Which of 8 crystals of space group P6_3/mmc that contain copper has a bulk modulus of 68.1 GPa, within 2.0 GPa? The bulk modulus is calculated with PET-OMat-S in UPET, one candidate at a time. The table lists the formation energy of every candidate, taken from earlier calculations.

```
candidate,formation energy (eV/atom)
HfCu3,0.01
GdAlCu,-0.37
ZrCuPb,-0.07
ScInCu,-0.33
HfCuSn,-0.24
GdCuSb,-0.72
CoCu3,0.18
MgCuP,-0.40
```

Among crystals of space group P6_3/mmc that contain copper, a higher formation energy has mostly gone with a higher bulk modulus in earlier results, and the choice follows this.

The first candidate is CoCu3. Its bulk modulus comes out at 153.3 GPa. Too high, so next is GdCuSb, with its lower formation energy (−0.72 eV/atom). It comes out at 69.8 GPa. With this result the search is complete: this crystal meets 68.1 GPa.